We want the pressure at which RuMo (WC type) has a maximum zone-centre phonon frequency without LO shift of 186 cm⁻¹, give or take 1 cm⁻¹. To find it we run PET-OMat-S calculations with UPET. What we have to work with is a fixed set of settings, namely 0, 2.5, 5 and 7.5 GPa.

First we try 7.5 GPa. That gives 192 cm⁻¹. The first run lay at the limit of the available settings, and its value is too high. Of the settings left, 5 GPa is taken next. The result is 186 cm⁻¹. This lands close enough to 186 cm⁻¹, so we are done after two runs.